### Pressure as a means to set the mean nearest-neighbour distance of Al6CuIr (P-6m2)

This search seeks the pressure at which the mean nearest-neighbour distance of Al6CuIr (P-6m2) equals 2.469 Å within 0.003 Å, computed with revTPSS in VASP. The accessible settings are restricted to 0, 2.5, 5 and 10 GPa.

A first calculation at 0 GPa yields 2.484 Å.

The result so far is too high. Given that pressure usually brings the atoms closer together, 2.5 GPa is run next and yields 2.469 Å.

This meets the target of 2.469 Å within tolerance, ending the search after two runs.